A search was undertaken among 11 crystals that contain lead for an effective hole mass of 0.37 mₑ, within 0.01 mₑ. Candidates are treated individually, with WC in SIESTA. Before the present calculations, PBEsol had been used to relax the crystal structures.

The band gap of each candidate is known from earlier calculations and is listed below.

```
candidate,structure,band gap (eV)
SrHf2PbO6,Pmm2,3.405
PbZrO3,P4mm,2.100
SrHfTiPbO6,Pmmm,2.253
ZrHfPb2O6,I4mm,2.123
ZrTi2Pb3O9,Cm,2.084
ZrSnPb2O6,I4mm,2.271
ZrSnPb2O6,P4/mmm,2.252
ZrPb3O5,I4/mcm,1.482
Mg4Pb4SeS7,Cm,1.315
TiSnPb2O6,P4mm,1.666
HfPbO3,P4mm,2.164
```

Among crystals that contain lead, earlier results indicate that a larger band gap mostly goes with a larger effective hole mass. The selection of candidates is guided accordingly.

1. The first candidate is ZrSnPb2O6 (P4/mmm), whose effective hole mass comes out as 1.63 mₑ.
2. Since the value exceeds the target, the next candidate was chosen with a smaller band gap. This is Mg4Pb4SeS7, at 1.315 eV, and the result was 0.37 mₑ.

This identifies the crystal sought, and no further candidates need to be examined.